### Finding the biaxial strain in the (001) plane that gives CoIr2Ru (C2/m) a chosen maximum atomic spin moment

Using PBE in VASP, we look for the biaxial strain in the (001) plane at which CoIr2Ru (C2/m) has a maximum atomic spin moment of 1.172 μB, give or take 0.010 μB. Calculations are available only at the following settings: -1.6, -0.8, 0, +0.8 and +1.6 %.

The search begins with a run at +1.6 %, which gives 1.309 μB.
With the first result too high and the first setting already at the edge of the range, there is only one direction left to search. Running 0 % next gives 1.219 μB.
Drawing a straight line through the last two results, we expect the target near -0.84 %. We run the closest available setting, -0.8 %, and get 1.167 μB.
This meets the target within the tolerance, and the search is complete after three runs.